Calculations with PBE in the unnamed code were run to find the biaxial strain in the plane normal to [001] that brought the pressure of TlBiS2 (R-3m) to -1.4 GPa within 0.1 GPa. No runs could be made outside the settings +0.6, +1.2, +1.8, +2.4 and +3 %.

The first run, at +1.8 %, gave -0.8 GPa.

Because stretching a crystal lowers the pressure in it, and because the value so far was too high, the search continued with +3 %. This run gave -1.4 GPa.

The result met the target of -1.4 GPa within the tolerance, so no further runs were made.